## Tuning the band gap of AlGaIn2N4 (P3m1) by biaxial strain in the (11-20) plane

Target: a band gap of 1.54 eV for AlGaIn2N4 (P3m1), with a tolerance of 0.01 eV. The setting to vary is the biaxial strain in the (11-20) plane, and the calculations use HSE06@PBE in GPAW 26.7.0. All structures used here come from a prior relaxation with PBE. Only the settings 0, +0.5, +1 and +1.5 % are available, so the search is limited to these values.

We start at +1 % and get 1.40 eV. Since the value is too low and one run cannot tell the direction, we also run at +0.5 %. The result is 1.47 eV. The linear estimate from the last two runs puts the target near 0.00 %. We run at 0 %, the closest setting available, and get 1.54 eV. This meets the target of 1.54 eV within the tolerance. The search is complete.